Screening crystals of four elements by effective electron mass

Which of 13 crystals of four elements has an effective electron mass of 0.123 mₑ, within 0.030 mₑ? We calculate the effective electron mass candidate by candidate with MS2 in VASP. A relaxation with r2SCAN precedes these calculations and fixes the structures.

The table below lists the minimum direct gap of each candidate from earlier calculations.

| candidate | minimum direct gap (eV) |
|---|---|
| Cs2Sn2Br3Cl3 (Pmm2) | 0.98 |
| LaTiNO2 (Pmma) | 1.05 |
| Cu4SiGeS6 (P1) | 0.75 |
| Zn6Te4SeS (C222) | 1.32 |
| SrCaZr2O6 (Cmmm) | 3.70 |
| LaLu2YO6 (P4/mmm) | 1.31 |
| RbNaBeF4 (P6_3) | 6.82 |
| BaSrHf2O6 (Imm2) | 4.12 |
| Mg2PbSe2S (Cmc2_1) | 2.61 |
| YSc2AlO6 (R-3) | 4.86 |
| YScAlN3 (C2/m) | 1.36 |
| LaZrNO2 (Pmma) | 1.49 |
| Zn4Te2SeS (P3m1) | 0.60 |

The choice follows a trend seen in earlier results for crystals of four elements. Those with a larger minimum direct gap mostly also have a larger effective electron mass.

The search opens with LaZrNO2. Its effective electron mass is 0.514 mₑ.

Too high. Next comes Zn4Te2SeS, with a smaller minimum direct gap of 0.60 eV. We obtain 0.138 mₑ.

That is within the tolerance, so the search has found its crystal.